# Finding the biaxial strain in the (001) plane at which NaInO (P4/mmm) reaches a target strain normal to the plane

At what biaxial strain in the (001) plane is the strain normal to the plane of NaInO (P4/mmm) 0.27 %, to within 0.04 %? We find out with PBE+rVV10L calculations in VASP. Runs are possible only at -2.4, -1.2, +1.2 and +2.4 %.

At −2.4 %, the first result is 0.48 %. Because a crystal that is stretched in a plane usually gets thinner across it, a value that is too high calls for a step toward −1.2 %. That run yields 0.25 %. This meets the target of 0.27 % within the tolerance, and the search stops. To reach 0.27 % exactly, interpolation suggests a setting of about −1.30 %.